# Search over strain along [11-20] under uniaxial stress for the minimum direct gap of MoS2 (P6_3/mmc)

For MoS2 (P6_3/mmc), the strain along [11-20] under uniaxial stress giving a minimum direct gap of 1.655 eV, within 0.007 eV, was sought. The runs used r2SCAN+rVV10 in VASP 6.6.1. Runs were available for -1, 0, +1 and +2 %, and only for these.

The first run, at 0 %, gave 1.746 eV. The first value exceeded the target, and a second run at +2 % was needed to find the direction. It gave 1.658 eV. The result lay within the tolerance of the target, so no further runs were made.